## Setting the mean nearest-neighbour distance of ZrTi2C3 (Immm) by adjusting the shear strain between [100] and [001]

Question: for which shear strain between [100] and [001] is the mean nearest-neighbour distance of ZrTi2C3 (Immm) equal to 2.185 Å, within 0.002 Å? I settle it with calculations at the r2SCAN level in VASP 6.6.1. I can only carry out calculations at 0, +1.2, +2.4 and +3.6 % and at no other setting.

Starting at +2.4 %, I get 2.174 Å. Since the result is too low and a single run shows no direction, I add a run at +3.6 %. It yields 2.162 Å.

A linear estimate from the last two runs puts the target at about +1.3 %. I use the nearest setting, +1.2 %, and obtain 2.186 Å. With this I have met the target of 2.185 Å after three runs.